Search over pressure for a target lattice parameter a in ScAlO3 (R3c)

This entry tracks a search over pressure for ScAlO3 (R3c). The target is a lattice parameter a of 5.039 Å within 0.002 Å, and each run uses PBEsol in GPAW. Of all possible settings, only 0, 2, 4 and 6 GPa can be used in a run.

A first run is made at 0 GPa and gives 5.073 Å.
With the value too high and the fact that pressure usually shortens the lattice parameters, 4 GPa is the next setting to run. It yields 5.049 Å.
From the last two runs, a linear estimate gives roughly 5.7 GPa. The closest setting that can be run is 6 GPa, and it yields 5.038 Å.
This meets the tolerance. Search finished.